You want to know what isotropic strain brings the volume per atom of MgSe (rock salt) to 20.22 Å³, give or take 0.30 Å³. I find out with PBE in the unnamed plane-wave code. The available runs cover -4.33, -1.32, 0 and +5.85 %, with nothing in between.

My first run is at 0 %. It gives 20.89 Å³. The value so far is too high. Since a stretched lattice has more volume per atom, I move to -1.32 %, which gives 20.07 Å³. That result is close enough to 20.22 Å³, and the search ends after two runs. Interpolating between the runs, exactly 20.22 Å³ would come at about -1.08 %.